We look for the strain along [100] under uniaxial stress at which Be2Ge2Pb (P4/nmm) has a volume per atom of 16.405 Å³. A deviation of up to 0.009 Å³ is accepted. The calculations use LDA in GPAW. We can run calculations at the following settings only: 0, +1.5, +3 and +4.5 %.

The first run is at 0 %. It gives 16.224 Å³.

At this point the value is too low. The relevant fact is that stretching a crystal usually gives it more volume. This points to +3 % as the next setting. The run gives 16.326 Å³.

By a linear estimate, the target lies at about +5.3 %. We take the nearest available setting, +4.5 %. The result is 16.411 Å³.

The result lies within the tolerance. The search took three runs in total.